Tuning the band gap of Sn3N4 (P6_3/m) by varying the share of Sn replaced by Ge

Runs with PBEsol in the unnamed code were used to locate the share of Sn replaced by Ge at which the band gap of Sn3N4 (P6_3/m) equals 1.17 eV to within 0.09 eV. Runs are restricted to the following settings: 16.7, 66.7, 83.3 and 100 %.

The first run is at 83.3 % and gives 1.53 eV. The value is above the target. With a single point the direction is unknown, so I tried 66.7 % next, which gives 1.13 eV. That meets the target within the tolerance, and the search ends there.